### Screening crystals that contain titanium for a chosen value of the elastic constant C33

Among 13 crystals that contain titanium, we look for one with an elastic constant C33 of 198 GPa, within 10 GPa. Each candidate is calculated in turn, using PET-OMat-S in UPET.

Earlier calculations give the following values of formation energy for the candidates.

| candidate | formation energy (eV/atom) |
|---|---|
| TiCu3 (Fm-3m) | -0.073 |
| TiNb2CoCu6 (P4mm) | 0.024 |
| TiVGe (P4/nmm) | -0.568 |
| TiMoSi2 (P-6m2) | -0.374 |
| TiCrSb2 (P-3m1) | -0.162 |
| Ti2Nb3N5 (I4/mmm) | -1.267 |
| Ti4CN3 (I4/mmm) | -1.580 |
| Ti3Ta3SiGe2 (P-62m) | -0.545 |
| Ti2N (P-31m) | -1.330 |
| TiCoPd3Si10 (R3m) | -0.278 |
| Ti2NbN3 (I4/mmm) | -1.480 |
| TiNi2Cu (R3m) | 0.025 |
| TiNb3Al2Rh6 (P-3m1) | -0.590 |

Earlier results for crystals that contain titanium show that those with a higher formation energy mostly have a lower elastic constant C33. This guides the choice of the next candidate.

1. We start with Ti2NbN3, whose elastic constant C33 comes out as 550 GPa.
2. The value exceeds the target, so we turn to a crystal with a higher formation energy. For TiCu3, at -0.073 eV/atom, the result is 149 GPa.
3. From a straight line through the last two results, the target should lie at a formation energy of about -0.245 eV/atom. Among the remaining crystals, TiCoPd3Si10 is closest with -0.278 eV/atom. Its result is 201 GPa.

The search is therefore over: this crystal meets the requirement.